Using CP2K 2026.2 with PBE, we search for the biaxial strain in its plane giving TaS2 (single layer) a film height of 3.082 Å, within 0.004 Å. Any run has to use one of -1, 0, +1 and +2 %.

First, at 0 %: 3.053 Å. Since the result falls short and a single run cannot show the direction, we probe +1 %. The result is 3.024 Å. Linearly, the last two runs point to about -1.0 %. Running at -1 %, the nearest available, yields 3.082 Å. The target of 3.082 Å is thus met within the tolerance after three runs.